The task in this entry is to find, among 11 crystals of space group P3m1 that contain arsenic, one whose density is 4.81 g/cm³ within 0.10 g/cm³. Each candidate is calculated separately with PET-OMAD-S in UPET.

The table below gives the known mean atomic mass of all candidates.

```
candidate    mean atomic mass (u)
HgSiAsN                        79
HgSnAsN                       102
Al2Ga3InAs6                    69
In6Sb4AsP                     107
AlBiAsP                        85
Ga3InAs4                       78
In6SbAs4P                      95
HgGeAsN                        91
Al2AsP                         40
Ga3SbAs2                       80
GaInSbAs                       95
```

The choice is guided by a trend seen earlier for crystals of space group P3m1 that contain arsenic. Where the mean atomic mass is higher, the density is mostly higher as well.

For HgGeAsN, the first candidate, the result is 7.67 g/cm³. Since the result lies above the target, I choose a candidate with a lower mean atomic mass. It is Al2Ga3InAs6 (69 u), and the result is 4.84 g/cm³. This crystal fits 4.81 g/cm³, and it ends the search after two runs.